Selecting from crystals of space group R-3m by maximum zone-centre phonon frequency without LO shift

The question was which of 13 crystals of space group R-3m came to a maximum zone-centre phonon frequency without LO shift of 103.1 cm⁻¹, within 20.0 cm⁻¹. Candidates were calculated one after the other with LDA in VASP 6.6.1. The volume per atom of each candidate was already known from earlier calculations:

```
candidate  volume per atom (Å³)
ScInN2                    11.59
SnPbTe2                   31.51
Ca2AsI                    28.49
NaLaO2                    15.27
BaSrO2                    18.41
NaAs3                     31.37
ScBN2                      8.07
SrZrN2                    13.99
ScAlN2                     9.54
NaBiF4                    14.06
NaInF4                    12.03
InAgO2                    14.19
ScGaN2                    10.05
```

Among crystals of space group R-3m, a larger volume per atom had mostly gone with a lower maximum zone-centre phonon frequency without LO shift in earlier results. The search was steered by this. The first crystal calculated was ScBN2, with a result of 748.9 cm⁻¹. Result too high. Moved to a larger volume per atom with SnPbTe2 (31.51 Å³): 110.9 cm⁻¹. With 110.9 cm⁻¹, SnPbTe2 was close enough to 103.1 cm⁻¹. The search ended after two runs.